The aim is to identify the biaxial strain in the (0001) plane for which InBSbN (P3m1) exhibits a mean nearest-neighbour distance of 1.918 Å within 0.001 Å. The calculations employ r2SCAN as implemented in VASP. In the present work, only the settings -1.2, 0, +1.2 and +2.4 % were accessible to calculation.

An initial calculation at 0 % yields 1.901 Å. The value obtained so far is too low. Since stretching a crystal usually moves its atoms apart, the next run used +1.2 %, which gave 1.910 Å. A straight line through the last two runs reaches the target at approximately +2.3 %. The nearest available setting, +2.4 %, gives 1.918 Å. The result agrees with the target of 1.918 Å within the tolerance, which concludes the search.